The aim was to find, among 10 crystals of space group P-43m that contain sulfur, a crystal whose minimum direct gap equals 1.4 eV to within 0.1 eV. Each candidate was calculated in turn using PBE in Quantum ESPRESSO. The volume per atom of each candidate, as obtained in earlier calculations, appears in the table below.

| candidate | volume per atom (Å³) |
|---|---|
| Sc3BePS4 | 19.674 |
| Li4SO | 17.320 |
| Au4SO | 21.286 |
| Cd4Se3S | 28.869 |
| ZnCd3S4 | 24.522 |
| BeBi3PS4 | 24.842 |
| Cu4SO | 16.341 |
| Zr3HfS8 | 20.680 |
| Be4Se3S | 16.600 |
| TaCu3S4 | 21.212 |

In previous work on crystals of space group P-43m that contain sulfur, crystals with a larger volume per atom were found for the most part to have a smaller minimum direct gap. This observation informed the order in which candidates were examined.

We began with Li4SO, for which the minimum direct gap was calculated to be 3.0 eV.

The result lies above the target. The next candidate, BeBi3PS4, has a larger volume per atom (24.842 Å³) and gave 0.8 eV.

Since the value was too low, Au4SO was calculated next, its volume per atom of 21.286 Å³ being smaller. The result was 0.9 eV.

To raise the value, a candidate with a smaller volume per atom was selected. Zr3HfS8, with 20.680 Å³, gave 1.0 eV.

With the result below the target, the search moved to Sc3BePS4, whose volume per atom is smaller at 19.674 Å³, and obtained 1.3 eV.

As the value lies within the tolerance, this is the crystal sought, found after five runs.